CaMgH4 (P2_1/m): choice of biaxial strain in the (010) plane for a target band gap

PBE calculations in VASP 6.6.1 are used to find the biaxial strain in the (010) plane that gives CaMgH4 (P2_1/m) a band gap of 2.257 eV. A result within 0.007 eV counts as a match. The choice of setting is limited to -2.25, -1.5, -0.75 and 0 %.

The first calculation is done at 0 %. It gives 2.357 eV. The search began at the end of the range. That first value was too high. So the remaining settings all lie on one side. Next comes -0.75 %, which gives 2.308 eV. The last two points, joined by a straight line, meet the target at about -1.53 %. The closest setting on offer is -1.5 %. There the value is 2.260 eV. The result meets the target within the tolerance. No further runs are needed.

Runs, in the order performed:

```
strain (%)  band gap (eV)
0                   2.357
-0.75               2.308
-1.5                2.260
```